Among 14 crystals that contain aluminium, we searched for one with a minimum direct gap of 1.54 eV, within 0.10 eV, calculating the minimum direct gap with PBEsol in Elk for one candidate at a time. Structural relaxation had been performed beforehand with r2SCAN.

Each candidate is listed below together with its known mean atomic mass.

| candidate | structure | mean atomic mass (u) |
|---|---|---|
| YSc2AlN4 | Pmmm | 32.7 |
| Al2SbAs | R3m | 62.7 |
| AlInP2 | P3m1 | 50.9 |
| AlN | wurtzite | 20.5 |
| AlBAsN | P3m1 | 31.7 |
| Al4AsP3 | Pm | 34.5 |
| AlGaBN3 | P3m1 | 24.9 |
| Y3AlN4 | Cm | 43.7 |
| InAlSb2 | P3m1 | 96.3 |
| AlO | I4/mmm | 21.5 |
| AlInO3 | R3c | 38.0 |
| AlP | zinc blende | 29.0 |
| SrLaAlO4 | I4mm | 45.4 |
| AlSb | zinc blende | 74.4 |

For crystals that contain aluminium, earlier results indicated that the minimum direct gap was mostly smaller when the mean atomic mass was higher. The choice of candidates followed this trend.

The first candidate was Al4AsP3, with a calculated minimum direct gap of 1.68 eV.

The value lay above the target, and the search moved to a higher mean atomic mass. The candidate AlInO3, with a mean atomic mass of 38.0 u, gave 2.40 eV.

Against the expected tendency, AlInO3 gave a value further from the target. The mean atomic mass was therefore not the only factor, and the search went on. To lower the result, we selected AlInP2, whose mean atomic mass of 50.9 u was higher, and obtained 1.50 eV.

This crystal was therefore identified as the one sought, and the search ended after three runs.